This search looks among 12 crystals that contain manganese for a maximum lasting d-shell moment of 2.69 μB within 0.10 μB. Each candidate is calculated in turn with PBEsol+DMFT in w2dynamics. Relaxation of the structures had been done with r2SCAN before this step. The calculations assume a paramagnet at 600 K. Earlier calculations already provide maximum instantaneous d-shell moment for all candidates, summarised in this table.

```
candidate    structure  max. instantaneous moment of a d shell (μB)
Mn3WO6             R-3                                        4.843
Mn3Ge       Cu3Au type                                        3.195
Mn2Ga           I4/mmm                                        2.091
TiMnTlPt         F-43m                                        3.554
Mn2Al           I4/mmm                                        2.003
MnAlCo2          Pm-3m                                        3.618
Mn3Si            Pm-3n                                        2.239
Mn5C2             C2/c                                        2.134
Mn5Si2            R-3m                                        2.523
Mn2N             P-31m                                        3.097
Mn3Sn       Cu3Au type                                        3.655
MnN        zinc blende                                        2.322
```

Among crystals that contain manganese, a larger maximum instantaneous d-shell moment has mostly gone with a larger maximum lasting d-shell moment in earlier results, and the choice here follows this.

The first candidate is Mn5Si2, with a maximum lasting d-shell moment of 1.70 μB. The value lies below the target. A candidate with a larger maximum instantaneous d-shell moment is needed. Mn2N, at 3.097 μB, gives 2.63 μB. That matches 2.69 μB closely enough, so the search stops after two runs.